**Search over pressure for a target lattice parameter c of HgPbTeSe (P4/mmm)**

The target was a lattice parameter c of 5.76 Å for HgPbTeSe (P4/mmm), with a tolerance of 0.01 Å, and the setting to find was the pressure. All runs used PBEsol in GPAW 26.7.0. Runs were possible at 0, 2, 4 and 6 GPa and at no other settings.

At 4 GPa, the first result was 5.80 Å.

Since pressure usually shortens the lattice parameters and the current value was too high, the next run went to 6 GPa. That run gave 5.76 Å.

That matched the target of 5.76 Å within the tolerance, so I stopped.